PBEsol calculations in VASP 6.6.1 are used to find the biaxial strain in the (0001) plane at which MgCdTe2 (R3m) has a maximum zone-centre phonon frequency without LO shift of 249.7 cm⁻¹, to within 0.6 cm⁻¹. Runs are limited to -3, -2, -1 and 0 %.

Run 1 at -2 % yields 257.4 cm⁻¹.

Above target. To find the direction, a second run at -3 %: 262.1 cm⁻¹.

From a linear estimate, the target lies at about -0.4 %. Running the nearest setting, 0 %: 249.4 cm⁻¹.

That lies close enough to the target of 249.7 cm⁻¹, and the search stops here after three runs.